## CsVMo2O8 (P-3m1): pressure required for a target lattice parameter a

Search over the pressure for CsVMo2O8 (P-3m1), target lattice parameter a 5.6306 Å, tolerance 0.0070 Å. Method PBEsol, program VASP. Only the following settings are open for runs: 0, 2, 4 and 8 GPa.

At 0 GPa the first run gives 5.6704 Å.
The value is too high. Pressure usually shortens the lattice parameters, so the search moves to 4 GPa, which gives 5.6009 Å.
The last two runs, joined by a straight line, put the target near 2.3 GPa. At 2 GPa, the nearest setting, the result is 5.6346 Å.
That meets the target 5.6306 Å within tolerance. Search stopped after three runs.

For reference, the full sequence of runs is tabulated below.

| pressure (GPa) | a (Å) |
|---|---|
| 0 | 5.6704 |
| 4 | 5.6009 |
| 2 | 5.6346 |